### Choosing the share of Si replaced by Ge at which Ni2PdPtSi4 (Pm) attains a required volume per atom

For Ni2PdPtSi4 (Pm), which share of Si replaced by Ge gives a volume per atom of 14.06 Å³, within 0.08 Å³? We answer this with calculations in UPET, using PET-OMat-S. The choice of settings is limited to 0, 25, 50, 75 and 100 %, and no further values can be calculated.

At 0 %, the starting point, the result is 13.64 Å³.
With the first run already at an end of the range and its value too low, there was just one direction left to go. Moving that way to 25 % gave 14.02 Å³.
Since this is close enough to 14.06 Å³, the search ends at this point.